## Setting the density of Cr3Mo3Si2 (R32) by strain along [0001] under uniaxial stress

Target: a density of 7.802 g/cm³ for Cr3Mo3Si2 (R32), within 0.005 g/cm³. Setting: strain along [0001] under uniaxial stress. Method: CHGNet 0.3.0 in the chgnet package. For this, the options are -3, -1.5, 0, +1.5 and +3 %, with nothing outside that list.

At 0 %, the first result is 7.759 g/cm³.

The value so far is too low. Since stretching a crystal usually lowers its density, the next run uses -3 %, which gives 7.802 g/cm³.

With 7.802 g/cm³ at -3 %, the target of 7.802 g/cm³ is met, after two runs.